At which pressure does the mean nearest-neighbour distance of GaAuSe2 (P3m1) come to 2.4723 Å, within 0.0020 Å? I settle this with PET-OMat-S calculations in UPET 0.3.1. My calculations are restricted to the settings 0, 1, 2 and 3 GPa, so I cannot evaluate any value in between.

The first run, at 0 GPa, gives 2.5121 Å.

The last run left the value too high. Given that pressure usually brings the atoms closer together, the next setting should be 2 GPa. With it I get 2.4843 Å.

The linear estimate from the last two runs is about 2.9 GPa. The closest setting is 3 GPa. It gives 2.4716 Å.

The result lies within the tolerance. I end the search after three runs.